The question is which of 9 crystals that contain phosphorus reaches a shear modulus of 103 GPa, within 2 GPa. Candidates are calculated one after another using PET-MAD-S 1.6+D3(BJ) in UPET.

Earlier calculations give the formation energy of every candidate:

<table>
<tr><th>candidate</th><th>formation energy (eV/atom)</th></tr>
<tr><td>Cu2AgPSe4 (I-42m)</td><td>−0.1835</td></tr>
<tr><td>Ga8P5N3 (I-4m2)</td><td>−0.3673</td></tr>
<tr><td>Al2InP3 (I-4m2)</td><td>−0.5827</td></tr>
<tr><td>AlPSe2S2 (P-4)</td><td>−0.6228</td></tr>
<tr><td>Al7GaP8 (R3m)</td><td>−0.6942</td></tr>
<tr><td>Al2BP2N (P3m1)</td><td>−0.5962</td></tr>
<tr><td>SbP5 (Cm)</td><td>0.0848</td></tr>
<tr><td>TaNbP2 (P1)</td><td>−1.1072</td></tr>
<tr><td>In7P6N (Imm2)</td><td>−0.2797</td></tr>
</table>

In crystals that contain phosphorus, formation energy is a useful guide, since earlier results mostly pair a higher formation energy with a lower shear modulus. Starting with Al7GaP8: 48 GPa. Since the value is too low, TaNbP2 is tried next for its lower formation energy of −1.1072 eV/atom. It gives 103 GPa. The search ends here, with this crystal as the answer.